# Screening of crystals of space group I4/mmm for a target volume per atom

The task was to find which of 14 crystals of space group I4/mmm has a volume per atom of 13.9 Å³, within 0.7 Å³. The volume per atom was calculated for one candidate at a time with LDA in CP2K 2026.2. For all candidates, the mean atomic mass was available beforehand, as listed below.

```
candidate	mean atomic mass (u)
Mg3Zn2O5	28
YNi2B2C	40
Cu3Si	55
TiAl2	34
Cs2HgO2	100
Sn3Te2S	107
Cd3SeS2	80
Cr2Tl	103
VCo2Si2	45
La3Ni2B2N3	60
LaCo2As2	81
Ca2Bi	96
Sn	119
Ti2Ag	68
```

Among crystals of space group I4/mmm, earlier data showed mean atomic mass and volume per atom mostly rising together: a higher mean atomic mass usually meant a larger volume per atom. Candidates were picked accordingly.

1. The first candidate was VCo2Si2, with a volume per atom of 11.7 Å³.
2. To bring the value up, a higher mean atomic mass was needed. Cu3Si, at 55 u, was calculated and returned 11.3 Å³.
3. Against expectation from the mean atomic mass, the result for Cu3Si moved away from the target. The search was continued. Since the value fell short of the target, La3Ni2B2N3 was chosen for its higher mean atomic mass of 60 u. The result was 13.5 Å³.

This crystal satisfied the criterion, and the search was closed.